The question addressed here is which of 9 crystals of four elements has a band gap of 2.6 eV, within 0.1 eV. The band gap is calculated with HSE06 in VASP, one candidate at a time. Earlier calculations provide the volume per atom for each candidate, as given in the following table.

```json
[
  {"candidate": "RbMg4As2P", "structure": "P4/mmm", "volume per atom (Å³)": 25.4},
  {"candidate": "GaHgSbS", "structure": "R3m", "volume per atom (Å³)": 27.5},
  {"candidate": "Cs4Pb4I9Br3", "structure": "Pm", "volume per atom (Å³)": 45.8},
  {"candidate": "ZnAg2SiS4", "structure": "I-4", "volume per atom (Å³)": 21.0},
  {"candidate": "CuBSeS", "structure": "P-4", "volume per atom (Å³)": 15.5},
  {"candidate": "Zn3Hg2Se4S", "structure": "R3m", "volume per atom (Å³)": 24.9},
  {"candidate": "Mg4ZnCdO6", "structure": "P-3m1", "volume per atom (Å³)": 10.0},
  {"candidate": "TaVBi2O8", "structure": "P2/c", "volume per atom (Å³)": 15.0},
  {"candidate": "In2CuSbSe2", "structure": "I-4m2", "volume per atom (Å³)": 28.1}
]
```

The choice is guided by earlier results for crystals of four elements, in which those with a larger volume per atom mostly have a smaller band gap.

The first candidate is Zn3Hg2Se4S, whose band gap comes out as 0.9 eV.

With the value too low, Mg4ZnCdO6 is chosen next for its smaller volume per atom of 10.0 Å³. Its result is 3.9 eV.

A straight line through the last two results puts the target at a volume per atom of about 16.5 Å³. Of those left, CuBSeS comes nearest (15.5 Å³), and it gives 2.6 eV.

This crystal is therefore the one sought, and the search ends.